My goal was to find, among 11 crystals that contain tellurium, one whose minimum direct gap comes to 1.194 eV within 0.060 eV. I ran PBEsol calculations in GPAW for one candidate at a time. All structures had been relaxed with PBE first, and I used them as they were.

Here are the candidates with their mean atomic mass, which I had beforehand:

| candidate | structure | mean atomic mass (u) |
|---|---|---|
| Pb6Te2SeS3 | P2/m | 139.5 |
| CdHg5Te6 | C2 | 156.7 |
| Pb3TeSe2 | C2/c | 151.2 |
| Ba2MgTeO6 | Fm-3m | 52.3 |
| MgCdTe2 | I-42d | 98.0 |
| MgZnCdTe3 | P3m1 | 97.5 |
| Li3TaTe4O12 | P1 | 45.2 |
| BaTe | rock salt | 132.5 |
| ScCoTe | half-Heusler | 77.2 |
| SnPb2Te2Se | Imm2 | 144.5 |
| GeTe | R3m | 100.1 |

From what we already know about crystals that contain tellurium, a smaller minimum direct gap usually comes with a higher mean atomic mass. That guided the next pick.

1. The first crystal I calculated was MgZnCdTe3, which gave 0.901 eV.
2. That was too low. I tried ScCoTe next, with a mean atomic mass of 77.2 u, which is lower, and found 1.192 eV.

So this one fits, and I did not need to look further.